Minimum direct gap among crystals of three elements

Among 13 crystals of three elements, the one sought has a minimum direct gap of 5.624 eV, allowing 0.200 eV. Its minimum direct gap is obtained candidate by candidate with LDA in CP2K. The geometries used here come from an earlier relaxation with PBE.

The table lists the candidates with their known mean atomic masses.

| candidate | structure | mean atomic mass (u) |
|---|---|---|
| AlGaO3 | R32 | 28.94 |
| MgZn3O4 | Amm2 | 35.56 |
| MgGeO3 | C2/m | 28.99 |
| Cu2HgI4 | I-42m | 119.33 |
| Si2N2O | Cmc2_1 | 20.04 |
| K4ZnP2 | R-3m | 40.53 |
| YGaAs2 | P3m1 | 77.12 |
| Si2GeO6 | C222 | 24.98 |
| ZrSi5N8 | R-3m | 24.55 |
| MgZnTe2 | Pmc2_1 | 86.22 |
| ZrTi3O8 | P-4m2 | 30.23 |
| ScInN2 | R-3m | 46.95 |
| MgTiO3 | R-3 | 24.03 |

For crystals of three elements, earlier results show that the minimum direct gap is mostly smaller where the mean atomic mass is higher. This rule guides which candidate comes next.

A first calculation, for K4ZnP2, yields 0.887 eV.

With the result too low, MgTiO3 is chosen for its lower mean atomic mass of 24.03 u. It returns 3.478 eV.

Since the result falls short of the target, Si2N2O follows, its mean atomic mass being lower at 20.04 u. The result is 5.666 eV.

This is the crystal the search was looking for, found after three runs.